**On the pressure at which Ni2AuIr (Pmmm) attains a set mean nearest-neighbour distance**

Sought: the pressure at which the mean nearest-neighbour distance of Ni2AuIr (Pmmm) reaches 2.574 Å, within 0.001 Å. This is answered by calculations with PBE in VASP. Runs can be performed at the following settings only: 0, 1.5, 3 and 4.5 GPa.

The first run is made at 0 GPa. Result: 2.577 Å. The value so far is too high. Since pressure usually brings the atoms closer together, 3 GPa was run next. It gave 2.570 Å. The last two runs, joined by a straight line, point to about 1.3 GPa. At 1.5 GPa, the nearest available, 2.574 Å is obtained. This result lies within the tolerance, so no further runs are needed. Total: three runs.